Target density of CdO (rock salt): determination of the share of Cd replaced by Hg

The share of Cd replaced by Hg is sought at which CdO (rock salt) has a density of 8.260 g/cm³ within 0.200 g/cm³. Each run is a PET-OMAD-S calculation in UPET 0.3.1. Settings other than 0, 25, 50, 75 and 100 % are not available.

The first run, at 100 %, gives 12.778 g/cm³. Since the first run, at an extreme setting, came out too high, only the settings on one side remain. Setting 75 % follows and gives 11.689 g/cm³. The change went the right way but not far enough. At 50 %, further on, the result is 10.575 g/cm³.

The last step fell short in the right direction, so 0 %, further on, comes next: 8.228 g/cm³. This meets the target within the tolerance, and no further runs are needed. Exactly 8.260 g/cm³ lies at about 0.7 %, by interpolation between runs.